We seek the biaxial strain in the (10-10) plane at which ZnTe (wurtzite) attains a mean nearest-neighbour distance of 2.6753 Å, within 0.0010 Å, using CHGNet 0.3.0 calculations in the chgnet package. Calculations are, however, available only at -2.4, -1.6, -0.8 and 0 %, so the answer must be drawn from these settings alone.

Starting at 0 %, one obtains 2.6801 Å. It is known that stretching a crystal usually moves its atoms apart. As the result obtained so far is too high, the search moves accordingly to -1.6 %, where the value is 2.6662 Å.

A straight line through the last two runs reaches the target at about -0.55 %. The nearest available setting is -0.8 %, which gives 2.6747 Å. This agrees with the target of 2.6753 Å to within the tolerance, and the search ends after three runs.